The question is which biaxial strain in the (010) plane brings the volume per atom of Zr3HfO8 (Pmm2) to 11.84 Å³ within 0.01 Å³. I calculate this with SevenNet-l3i5 in SevenNet. I can give results for 0, +0.5, +1 and +1.5 % only, since these are the settings at which runs are possible.

At +0.5 %, the first result is 11.70 Å³. So far the result is too low, and stretching a crystal usually gives it more volume. I therefore tried +1.5 % next and got 11.84 Å³. With this, the search is done. The result is within the tolerance, and it took two runs.